The task is to set the biaxial strain in the (0001) plane so that the in-plane stress of InBP2 (R3m) is -1.8 GPa, give or take 0.3 GPa. We use PBE calculations in VASP 6.6.1. Only the following settings are possible for the runs: -2.4, -1.2, +1.2 and +2.4 %.

We start at -2.4 %. The result is -3.2 GPa. It is known that more stretching needs more tensile stress. The current value is too low, so the next setting was -1.2 %. This run gave -1.7 GPa. This is within the tolerance of the target, so the search ends. By interpolation between the runs, the exact target of -1.8 GPa lies at about -1.28 %.